For Cd3Te2Se (Imm2), the pressure was sought at which the minimum direct gap equalled 0.89 eV to within 0.03 eV. All runs used PBE in VASP 6.6.1. Before these calculations, all structures were relaxed with PBEsol. Only the settings 0, 2, 4 and 8 GPa were available for runs.

The search started at 0 GPa, which gave 0.61 eV. The search started from an end setting, where the value was found to be too low. This left settings on one side only. 2 GPa followed and yielded 0.71 eV.

A straight line through the last two runs reached the target at about 5.6 GPa. The nearest available setting was 4 GPa, which gave 0.80 eV. Moving further in the same direction, a run at 8 GPa yielded 0.94 eV. No setting met the tolerance. The target of 0.89 eV lay between the results for the neighbouring settings 4 GPa and 8 GPa, but neither result was close enough. The closest was 8 GPa, with 0.94 eV. Linear interpolation between the two put the target at about 6.6 GPa.

The runs described above are listed below in the order in which they were carried out.

```
pressure (GPa)  minimum direct gap (eV)
0                                  0.61
2                                  0.71
4                                  0.80
8                                  0.94
```